For ZnSiN2 (R-3m), the share of Si replaced by Ge giving a band gap of 2.1 eV within 0.1 eV is sought through r2SCAN calculations in VASP. Prior to these calculations, the geometries were relaxed using PBEsol. Runs are available at 0, 33.3, 66.7 and 100 % and at no intermediate values.

A first calculation at 0 % returns 2.9 eV. Here the first setting, taken from one end of the range, gave too high a result. Consequently, the search moves to 33.3 %, which gives 2.1 eV. This lies within the tolerance of the target, so the search ends after two runs.